### Finding the pressure at which KLiMn3O6 (C2) reaches a given lattice parameter c

In this exercise we look for the pressure at which KLiMn3O6 (C2) has a lattice parameter c of 5.6444 Å, within 0.0200 Å. The calculations are done with PBEsol in VASP 6.6.1. In this exercise the calculations can be carried out only at the settings 0, 4, 8 and 12 GPa, so the answer must be chosen from among these values.

A first calculation at 0 GPa yields 5.8860 Å. At this stage the value is too high. It is known that pressure usually shortens the lattice parameters, and so the setting 8 GPa should bring the value closer to the target. The run gives 5.5694 Å. The results at 0 GPa and 8 GPa bracket the target, so we choose 4 GPa between them. This gives 5.6579 Å. The run at 4 GPa gives 5.6579 Å, which is close enough to 5.6444 Å, so the search ends after three runs. Interpolation between the calculated points puts the setting for exactly 5.6444 Å at roughly 4.61 GPa.